The target is a Debye temperature of 237 K, within 10 K, among 13 crystals that contain zinc. Calculations with PET-MAD-S 1.6 in UPET were done for one candidate at a time. Earlier calculations give the mean nearest-neighbour distance for every candidate, as shown in the following table.

```
candidate            mean nearest-neighbour distance (Å)
ZnBeGeSnP4 (Ama2)                                  2.299
HfZnF6 (R-3)                                       2.007
Zn2BeS3 (P3m1)                                     2.214
ZnSnTe2 (P4/mmm)                                   3.030
Zn3Hg3Te4Se2 (P3m1)                                2.641
ZnAu2GeTe2Se2 (P1)                                 2.471
Zn3Be2SeS4 (I-4m2)                                 2.247
Zn2GeSnAs4 (I-4)                                   2.472
Zn4SiGe3N8 (P1)                                    1.864
Zn4TeSeS2 (Pm)                                     2.394
Zn3Hg3Te5Se (P3m1)                                 2.680
RbZnBi (P4/nmm)                                    3.140
Zn5Cd2Se7 (R3m)                                    2.478
```

Among crystals that contain zinc, previous results show that the Debye temperature is mostly lower where the mean nearest-neighbour distance is larger, so the choice was guided by the mean nearest-neighbour distance.

First, Zn4SiGe3N8 was calculated, and the result is 569 K. Since the result is too high, I moved to Zn3Hg3Te5Se, whose mean nearest-neighbour distance is larger at 2.680 Å, and this gives 170 K. A linear estimate based on the last two results suggests a mean nearest-neighbour distance of about 2.543 Å. Of the remaining crystals, Zn5Cd2Se7 (2.478 Å) lies nearest to this, and its result is 241 K. This lies close enough to the target of 237 K, so the search ended with this crystal after three runs.